**Search over share of Cu replaced by Ag for a chosen shear modulus of TaCu3Te2S2 (Cmm2)**

The question is at which share of Cu replaced by Ag the shear modulus of TaCu3Te2S2 (Cmm2) reaches 18.13 GPa, within 0.50 GPa. This is answered by calculations with PET-OMat-S in UPET. It should be kept in mind that calculations are possible at 0, 33.3, 66.7 and 100 % and at no other settings.

At 66.7 %, a value of 14.73 GPa is obtained. The value is below the target. Since a single run does not show which way to go, a second one was made at 100 %, giving 11.22 GPa. A linear estimate from the last two runs puts the target at about 34 %. The closest setting available, 33.3 %, was used and gives 18.24 GPa. With this, the tolerance is satisfied and the search was stopped.

The table below lists every run mentioned above, in the sequence in which the runs were made.

| share replaced (%) | shear modulus (GPa) |
|---|---|
| 66.7 | 14.73 |
| 100 | 11.22 |
| 33.3 | 18.24 |